The goal is a mean nearest-neighbour distance of 2.9840 Å, within 0.0008 Å, for Ba4Br6O (P6_3mc). The setting to adjust is the strain along [0001] under uniaxial stress, and each run uses PET-OMat-S in UPET. Runs can only be set up at the following settings: -2.25, -1.5, -0.75 and 0 %.

A first calculation at 0 % yields 2.9945 Å. So far the result is too high, and it is known that stretching a crystal usually moves its atoms apart. The search therefore continues with -0.75 % and obtains 2.9903 Å.

Right direction, but not far enough yet. A run at -1.5 % gives 2.9865 Å. Taking a straight line through the last two points, the target falls at about -1.99 %. Running at the nearest setting, -2.25 %, gives 2.9824 Å. The search ends without a match. The settings -2.25 % and -1.5 % are next to each other among those available, and 2.9840 Å falls between their results, but neither result is within the tolerance. The nearest is -2.25 % at 2.9824 Å, and a linear interpolation puts the target at roughly -1.96 %.